At which pressure does the lattice parameter a of Sr2ZrNbO6 (P4/mmm) reach 4.09 Å, within 0.01 Å? PET-OMat-S calculations in UPET 0.3.1 are used to find out. Only 0, 5, 10 and 15 GPa can be used as settings for the runs.

The first run, at 10 GPa, gives 4.06 Å.

The value so far is too low. Since pressure usually shortens the lattice parameters, the next run uses 5 GPa, which gives 4.09 Å. This is within the tolerance, so the search ends after two runs.